Si2GeSn3N8 (Pm): setting the minimum direct gap with the pressure

Using LDA in CP2K 2026.2, we look for the pressure that brings the minimum direct gap of Si2GeSn3N8 (Pm) to 1.904 eV, with a tolerance of 0.009 eV. The available settings are limited to 0, 2, 4 and 6 GPa.

Starting at 0 GPa, the result is 1.837 eV.

The first run already used a setting at one end of the range, and its result came out too low. That leaves only the settings on one side, so the next run uses 4 GPa, which gives 1.957 eV.

From a straight line through the previous two runs, the estimate is about 2.2 GPa. The next run is at 2 GPa, as near to it as we can get, giving 1.904 eV.

The search is complete after three runs. The setting 2 GPa gives 1.904 eV, which meets the target of 1.904 eV.